Mg (hcp): setting the lattice parameter c by way of the pressure

For Mg (hcp), where does the lattice parameter c hit 4.901 Å, to within 0.010 Å, as we vary the pressure? We find out with PBEsol in the unnamed code. Keep in mind, though, that runs are possible at 0, 2, 4, 6 and 8 GPa and nowhere in between.

Our opening run at 0 GPa yields 5.109 Å. What we have so far is too high. Physics helps here: pressure usually shortens the lattice parameters. Following that, the next setting is 2 GPa, and it gives 5.027 Å. Drawing a straight line through the last two points puts the target near 5.1 GPa, so we go to 6 GPa, the closest available setting, and get 4.900 Å. This lands close enough to 4.901 Å, so we are done after three runs.

Putting it all in one place, the table shows the runs from above in the same order as they were carried out.

| pressure (GPa) | c (Å) |
|---|---|
| 0 | 5.109 |
| 2 | 5.027 |
| 6 | 4.900 |